We're looking among 14 crystals that contain antimony for one with a bulk modulus of 46.4 GPa, to within 5.0 GPa. We work through them one by one, using PBEsol in the unnamed plane-wave code. The table below collects the formation energy of the candidates, as found in earlier calculations.

| candidate | formation energy (eV/atom) |
|---|---|
| Ga3In5Sb8 (I-4m2) | -0.0654 |
| GaIn6Sb7 (R3m) | -0.0719 |
| Zr3TiCo4Sb4 (P-43m) | -0.7818 |
| Ga3Sb2P (Imm2) | -0.1777 |
| Mo2SbP (P-6m2) | -0.2529 |
| PdSb (NiAs type) | -0.4532 |
| Zn3Al3SbAs2Se3 (Cm) | -0.4895 |
| Al2In2SbP3 (Amm2) | -0.2532 |
| Al6Sb2AsP3 (P3m1) | -0.3368 |
| Ga3In3SbAs5 (Cm) | -0.2063 |
| Al3SbAsP (Imm2) | -0.3330 |
| Na4Mg4Sb3P (Cm) | -0.3461 |
| Ti4Co4SbAs3 (P-43m) | -0.8329 |
| Al4SbAsP2 (R3m) | -0.3743 |

So to pick the next candidate, we lean on what earlier results show for crystals that contain antimony: those with a higher formation energy mostly have a lower bulk modulus.

We start with Al3SbAsP, and its bulk modulus comes out at 69.1 GPa.

The value being too high, the search turns to Mo2SbP, which has a higher formation energy (-0.2529 eV/atom). Its calculated value is 192.4 GPa.

So Mo2SbP took us further from the target, even though formation energy said otherwise. Formation energy is only a rough guide, and the search continues. Since the result is above the target, we pick GaIn6Sb7 with its higher formation energy of -0.0719 eV/atom. That gives 43.7 GPa.

That matches the target of 46.4 GPa within the tolerance, so this crystal is the one we wanted.